### Matching a target formation energy within crystals that contain hafnium

Search among 10 crystals that contain hafnium for a formation energy of -0.658 eV/atom within 0.100 eV/atom, calculating one candidate at a time with PBEsol in Quantum ESPRESSO 7.5.

From earlier calculations, the candidates have the following volumes per atom.

```
candidate,structure,volume per atom (Å³)
Zr3Hf,P6_3/mmc,22.25
HfTi2VO8,Imm2,10.69
Ba4HfSnPb2O12,I4/mmm,14.91
Sr2HfRuO6,C2/m,12.68
HfVO4,P-42_1m,11.00
HfAlPd2,I4/mmm,16.00
HfGeSn4N8,Pm,15.80
Zr3HfCr2N6,P-3m1,10.99
Hf2MoN3,P-3m1,10.87
Hf2SiGeO8,P3m1,23.43
```

For crystals that contain hafnium, earlier results link a larger volume per atom mostly to a higher formation energy, which guides the next choice.

First candidate: HfGeSn4N8, formation energy -0.127 eV/atom. The result is too high, so Sr2HfRuO6 follows, its volume per atom smaller at 12.68 Å³. Result -2.676 eV/atom. Linear estimate from the last two results: volume per atom about 15.15 Å³. Closest remaining is Ba4HfSnPb2O12, at 14.91 Å³, giving -2.333 eV/atom. The search ended without a match after three runs. From the results so far and the search rule, the wanted crystal should have a volume per atom between 14.91 Å³ and 15.80 Å³, but no untried candidate falls in that range. The closest result was that of HfGeSn4N8, at -0.127 eV/atom.